At which biaxial strain in the (0001) plane does the mean nearest-neighbour distance of GaIn6Te6Se (R3m) come to 3.0580 Å, within 0.0010 Å? I answered this with PET-MAD-S 1.6 calculations in UPET. The settings are limited to -1, 0, +1 and +2 %, so any run has to use one of them.

At 0 %, the first run gave 3.0428 Å.

The value so far is too low. Since stretching a crystal usually moves its atoms apart, I moved to +1 %, which gave 3.0501 Å.

The last two runs put the target at about +2.1 % on a straight line. At +2 %, the nearest available setting, I got 3.0576 Å.

Since this lies within the tolerance, no further runs were needed. The search took three runs in total.